Looking for the biaxial strain in its plane that gives NbReTe2S2 (single layer) the wanted band gap

At which biaxial strain in its plane does the band gap of NbReTe2S2 (single layer) come to 0.67 eV, give or take 0.03 eV? We answer this with PBE runs in Quantum ESPRESSO 7.5. All geometries had been relaxed with PBEsol before this step. The available settings are limited to 0, +1.2, +2.4 and +3.6 %, and the answer must be sought among these.

The first run, at 0 %, gives 0.79 eV. Since the first run already used an extreme setting and its value was too high, the search can only move one way. +1.2 % is next and gives 0.67 eV. This falls within the tolerance of the target, and the search ends after two runs.